Finding the biaxial strain in the (001) plane at which the mean nearest-neighbour distance of AlGa2InO6 (Cm) is 1.8733 Å, within 0.0007 Å, took several PBE calculations in SIESTA, which I describe below. The settings open to us are -1.6, -0.8, 0, +0.8 and +1.6 %, and no other values can be run.

I started at 0 % and got 1.8814 Å.
Since the value was too high and stretching a crystal usually moves its atoms apart, the sensible next step was -1.6 %. It gave 1.8738 Å.
Since this lies within the tolerance, the search was complete after two runs.